## Finding the number of layers that gives AlN (P-6m2) a chosen band gap

This section searches for the number of layers that gives AlN (P-6m2) a band gap of 4.03 eV, within 0.03 eV, using HSE06@PBE in GPAW 26.7.0. All structures were first relaxed with rVV10 and then used as they were. Runs are limited to 1, 2, 3 and 4 layers, and no other setting can be chosen.

At 2 layers, the first calculation gives 3.68 eV. This is below the target, and one run does not show which way to go, so a second run is made at 3 layers. It gives 3.49 eV.

Moving that way made things worse, so the next run is at 1 layer, on the opposite side. It yields 4.04 eV. This meets the target within the tolerance, and the search is complete after three runs.